At what biaxial strain in the (11-20) plane does AlInAs2 (P3m1) reach a minimum direct gap of 1.415 eV, within 0.010 eV? To find out, I run calculations with LAK in VASP. For reference, the settings that can be run are -3, -2, -1 and 0 %. Values in between cannot be computed directly.

The run at 0 % comes out at 1.205 eV. Only one direction is open now. The first run used the setting at the edge of the range and fell short, so the next run uses -1 %. Its result is 1.281 eV.

A straight line through the last two runs reaches the target at about -2.8 %. The nearest available setting is -3 %, which gives 1.422 eV. That is close enough to the target of 1.415 eV, and the search stops after three runs.

For reference, here are all of these runs in the order they were carried out.

| strain (%) | minimum direct gap (eV) |
|---|---|
| 0 | 1.205 |
| -1 | 1.281 |
| -3 | 1.422 |